Going through crystals that contain boron to match a formation energy

Here we have 11 crystals that contain boron, and we want the one whose formation energy is −1.118 eV/atom, give or take 0.050 eV/atom. The formation energy of each candidate gets calculated with rev-vdW-DF2 in VASP 6.6.1, one after the other.

Earlier calculations have the volume per atom for all the candidates, listed below.

| candidate | volume per atom (Å³) |
|---|---|
| Al3B3AsN5 (Cm) | 12.54 |
| InB4As2N3 (Cm) | 13.87 |
| BSbN2 (P-3m1) | 14.05 |
| MoB (I4_1/amd) | 10.32 |
| BS (wurtzite) | 11.81 |
| B3SbN4 (Pmm2) | 13.33 |
| GaB5As3N3 (P-6m2) | 13.87 |
| ScAl3B2N6 (P3m1) | 9.63 |
| Al2B2SbN3 (P-6m2) | 14.22 |
| ScAlB2N4 (P-6m2) | 11.01 |
| B6AsN5 (P-62m) | 10.29 |

Because earlier results for crystals that contain boron show a larger volume per atom mostly paired with a higher formation energy, the volume per atom guides which candidate to try.

Our first calculation is for ScAlB2N4, which comes to −0.154 eV/atom. That is too high, so a crystal with a smaller volume per atom comes next: ScAl3B2N6, with a volume per atom of 9.63 Å³. It gives −1.127 eV/atom. So the search is over, since this crystal is the one being looked for.